For ZrNbCN (P4mm), we search for the strain along [001] under uniaxial stress that gives a uniaxial stress of -10.60 GPa, within 2.00 GPa. Each run uses r2SCAN in the unnamed code. We pick the answer from -3, -1.5, +1.5 and +3 %, because those are the only settings we can run.

Starting at -3 %, we obtain -20.76 GPa. With the value too low, we turn to -1.5 %, because more stretching needs more tensile stress. This run gives -9.47 GPa. This meets the target of -10.60 GPa within the tolerance, which ends the search after two runs.